The target was an ionisation energy of 5.5 eV, within 0.1 eV, among 14 films with (11-20) faces that contain nitrogen. Calculations used HSE06@PBE in GPAW, one candidate at a time. The crystal structures had been relaxed with PBEsol before these calculations.

The table below records the band gap of each candidate, taken from earlier calculations.

```
candidate          crystal structure                    film  band gap (eV)
AlBN2(11-20)                    P3m1                   4.3 Å            3.2
AlIn3N4(11-20)                  P3m1                   5.1 Å            1.4
NaSnN(11-20)                  P6_3mc                   8.3 Å            1.2
GaAlN2(11-20)                    R3m                   7.8 Å            3.2
AlB2N3(11-20)                   P3m1                   8.2 Å            3.6
GaInN2(11-20)                    R3m                  10.1 Å            1.5
AlBPN(11-20)                     R3m                   9.5 Å            1.9
GaAl3N4(11-20)                  P3m1                   6.3 Å            3.8
Ga3AlN4(11-20)                  P3m1                   6.3 Å            3.3
MgSiN2(11-20)                    R3m                   4.6 Å            2.6
B10As2P3N5(11-20)                  –  7 Å, As at the surface            1.1
B2PN(11-20)                        –   7 Å, P at the surface            1.0
AlGa2N3(11-20)                  P3m1                   7.9 Å            3.0
B10Sb2P3N5(11-20)                  –  7 Å, Sb at the surface            1.2
```

Earlier data on films with (11-20) faces that contain nitrogen linked a larger band gap with a higher ionisation energy in most cases. This relation, limited to films with (11-20) faces that contain nitrogen, directed the search. For AlGa2N3(11-20), the first candidate, the result was 6.5 eV. Above target, so the search moved to a smaller band gap: GaInN2(11-20) (1.5 eV) gave 6.0 eV. The result lay above the target. The next candidate, B2PN(11-20), had a smaller band gap (1.0 eV) and gave 5.4 eV. It matched 5.5 eV within the tolerance, which identified it as the crystal looked for. The search took three runs.